**Screening crystals that contain indium for a chosen formation energy**

Which of 15 crystals that contain indium has a formation energy of -0.858 eV/atom, within 0.100 eV/atom? The formation energy is computed one candidate at a time with SevenNet-l3i5 in SevenNet.

Each candidate's mean atomic mass is known in advance:

```
candidate           mean atomic mass (u)
Y2ScInN4 (R3m)                        49
In2SbP (P3m1)                         96
Ga3InAs2N2 (Pm)                       63
In5As4P (R3m)                         90
Ti6InSn (Pm-3)                        65
InCoAu (P6_3/mmc)                    124
Ga4InP5 (Imm2)                        55
In4Sb3As (P-4m2)                     112
ScInSe3 (R-3c)                        79
Al3InO6 (R-3)                         29
InCu6Sn (P4/mmm)                      77
In2Cu3Rh3 (R-3m)                      91
Al5InSb2As4 (C222)                    66
Sr3NbInO7 (I4mm)                      49
InNi3 (I4/mmm)                        73
```

Among crystals that contain indium, those with a higher mean atomic mass have mostly had a higher formation energy in earlier results. That guides which candidate to try.

The first candidate is Sr3NbInO7, with a formation energy of -2.531 eV/atom.

Fell short. Next, In2SbP, whose mean atomic mass is higher at 96 u, gives -0.131 eV/atom.

Linear estimate: the target sits at a mean atomic mass near 82 u. Of the remaining candidates, ScInSe3 (79 u) is closest, giving -1.002 eV/atom.

As the value fell short of the target, In5As4P, whose mean atomic mass is higher at 90 u, was calculated next and gave -0.230 eV/atom.

The search stops here with no candidate found. Both the data so far and the guiding rule point to a mean atomic mass between 79 u and 90 u. No untried crystal has one in that range. The closest after four runs was the value for ScInSe3, -1.002 eV/atom.